At which biaxial strain in the (110) plane does the volume per atom of ZnSe (zinc blende) come to 22.474 Å³, within 0.040 Å³? We determine this with LDA in SIESTA 5.4.2. Calculations are possible at 0, +1, +2 and +3 % and at no intermediate or further settings.

Our first run uses 0 % and returns 22.228 Å³. So far the result is too low, and stretching a crystal usually gives it more volume. The search therefore continues with +1 % and obtains 22.498 Å³. The result meets the target within the tolerance, and the search stops after two runs. Between the runs, the value of exactly 22.474 Å³ corresponds to about +0.91 %.